This section describes a search: at which biaxial strain in the (001) plane does the density of YSc2InN4 (I-4m2) come to 5.718 g/cm³, within 0.009 g/cm³? The calculations were done with r2SCAN+D3(BJ), using the unnamed code. We can run the calculation at -0.75, 0, +0.75 and +1.5 %, and at no other setting.

At -0.75 %, the first calculation gives 5.900 g/cm³. The result so far is too high, and stretching a crystal usually lowers its density. On that basis the search continues with 0 %, which returns 5.841 g/cm³.

A straight line through the last two runs reaches the target at about +1.56 %. The nearest available setting is +1.5 %, which gives 5.724 g/cm³. Since this is within the tolerance, we stop here.